**Solution: tuning the effective electron mass of CO2 (Pa-3) through the pressure**

Here I determine the pressure at which CO2 (Pa-3) reaches an effective electron mass of 0.710 mₑ, within 0.002 mₑ, by calculation with HSE06+D3 in VASP. For the calculations, I am limited to 0, 2, 4 and 8 GPa.

The first run, at 0 GPa, gives 0.705 mₑ. I began with the setting at the end of the range. The value there is too low, so the remaining candidates all lie on one side, and I continue with 4 GPa, which gives 0.736 mₑ.

Since the results at 0 GPa and 4 GPa bracket the target, I run next at 2 GPa, between the two, and get 0.709 mₑ. That is close enough to the target of 0.710 mₑ, and I stop. I estimate by interpolation between the runs that exactly 0.710 mₑ corresponds to about 2.07 GPa.